Selecting from crystals of space group P2/c by shear modulus

Among 9 crystals of space group P2/c, a crystal with a shear modulus of 47.21 GPa, within 1.00 GPa, is sought. The candidates are calculated individually with PET-MAD-S 1.6 in UPET 0.3.1. For each candidate, the volume per atom has already been calculated. These values are as follows.

```
candidate	volume per atom (Å³)
KSbSe2	33.18
AlAgTe2O8	11.66
LaSiGe	22.50
AlAgMo2O8	11.39
CsSbSe2	39.97
CaCuAuSn2	22.84
Mg3SbAs	23.62
AuPdSn8	24.90
PdSn2Pb2	26.20
```

Previous calculations on crystals of space group P2/c show that a lower shear modulus is mostly found together with a larger volume per atom. The next candidate is chosen with this in mind.

The search starts with Mg3SbAs, and the result is 18.65 GPa. The result is too low, so a crystal with a smaller volume per atom is taken next: AlAgTe2O8, with a volume per atom of 11.66 Å³. It gives 47.42 GPa. This crystal therefore meets the requirement, and the search concludes after two runs.